## The thickness of a film with (110) faces at which CdCN2 (I-42d) reaches a given minimum direct gap

The runs below search for the thickness of a film with (110) faces that gives CdCN2 (I-42d) a minimum direct gap of 3.146 eV, allowing 0.030 eV either way. They were done with PBEsol in Quantum ESPRESSO 7.5. Within this data set, results can only be looked up at 3.4, 6.9, 10.3 and 13.8 Å.

At 6.9 Å, the first calculation gives 2.966 eV. That is too low, but one result alone does not tell which way to move. So the next run is at 13.8 Å, which gives 2.621 eV. Since the result moved away from the target, a run is made at 3.4 Å instead. It gives 3.166 eV. That lies close enough to the target of 3.146 eV, so no further runs are needed.